Finding the biaxial strain in the (0001) plane at which CdSe (wurtzite) reaches a set mean nearest-neighbour distance

At which biaxial strain in the (0001) plane does the mean nearest-neighbour distance of CdSe (wurtzite) reach 2.6200 Å, within 0.0020 Å? I answer this with PBEsol calculations in Quantum ESPRESSO 7.5. Only the following settings can be used for a run: -3, -2, -1 and 0 %.

The run at 0 % comes first and gives 2.6357 Å.

The value so far is too high. Since stretching a crystal usually moves its atoms apart, I moved to -1 %, which gave 2.6254 Å.

Still short of the target, I go further in the same direction, to -3 %, which gives 2.6078 Å.

A linear estimate from the last two runs puts the target near -1.6 %, so I run at -2 %, the closest setting available. It gives 2.6160 Å.

Between the neighbouring settings -2 % and -1 % the result passes 2.6200 Å, but it lands within the tolerance at neither. The nearest result is 2.6160 Å, at -2 %. A straight-line estimate places the target at about -1.6 %.

For reference, here are all the runs from this workflow in the order in which they were carried out.

```
strain (%)  mean nearest-neighbour distance (Å)
0                                        2.6357
-1                                       2.6254
-3                                       2.6078
-2                                       2.6160
```